The band gap of Ga2O3 (R-3c) is to be brought to 4.62 eV, within 0.02 eV, by choosing the thickness of a film with (0001) faces. Calculations use HSE06@PBE in GPAW 26.7.0. Before these calculations, the structures were relaxed with PBEsol. Only the settings 6.7, 9, 11.2 and 13.4 Å are available for calculation.

At 13.4 Å, the first run yields 4.53 eV.
A value that is too low at the end of the range leaves only one direction open. This was the case for the first run. The next run used 9 Å. The calculation gave 4.63 eV.
This is within the tolerance. The search is complete.